Problem: from 12 crystals of space group C2/m that contain oxygen, find a crystal with a minimum direct gap of 2.971 eV (tolerance 0.100 eV). The minimum direct gap is computed with LDA in SIESTA for one candidate at a time. All calculations used structures previously relaxed with PBE.

The search is guided by the mean atomic mass, which is known for all candidates:

```
candidate  mean atomic mass (u)
Sc2Si2O7                     23
GaInO3                       47
MgZn2SnO4                    42
LiNbO3                       30
Hf2In2O7                     64
TaAlO4                       45
Al4SiO8                      20
AlGaO3                       29
Zn2CdSnO4                    53
CaZn2SnO4                    44
AlInO3                       38
KZr2BiO6                     53
```

For crystals of space group C2/m that contain oxygen, earlier results suggest that a higher mean atomic mass usually comes with a smaller minimum direct gap, so the choice follows that trend.

The first candidate is Hf2In2O7. Its minimum direct gap comes out as 2.427 eV. This is too low, so a crystal with a lower mean atomic mass is taken next: Zn2CdSnO4, with 53 u. It gives 1.154 eV. The result for Zn2CdSnO4 does not follow the rule of thumb, since it is further from the target. The mean atomic mass is only part of the picture, and the search goes on. A candidate with a lower mean atomic mass should bring the value up. The next one is AlInO3, whose mean atomic mass is 38 u, and it gives 2.244 eV. Joining the last two results by a straight line gives a mean atomic mass of about 28 u for the target. Among those left, AlGaO3 is closest, at 29 u, and it gives 2.915 eV. Its result lies within the tolerance, so this is the crystal that was looked for.